To find the pressure at which TiMoN2 (P-3m1) has a density of 7.728 g/cm³ (within 0.020 g/cm³), I ran a series of PBEsol calculations with VASP. Only 0, 5, 10 and 15 GPa are available as settings for the runs.

The first run, at 10 GPa, gives 7.635 g/cm³. The value so far is too low, and since pressure raises the density, the next setting to try is 15 GPa, which gives 7.735 g/cm³. This is close enough to the target of 7.728 g/cm³, and the search ends after two runs.